Goal: the biaxial strain in the (0001) plane at which the density of TaW2N3 (P-62c) reaches 15.8 g/cm³, within 0.1 g/cm³. Calculations with PBEsol in VASP answer this. Only the settings -1.2, 0, +1.2 and +2.4 % are available for runs.

The first run, at +2.4 %, gives 15.4 g/cm³. It is known that stretching a crystal usually lowers its density. With the value too low, the next setting is 0 %, and it gives 16.0 g/cm³. By a straight line through the last two points, the target lies near +0.8 %. At +1.2 %, the closest available, the result is 15.7 g/cm³. This is within tolerance of the target, so the search ends.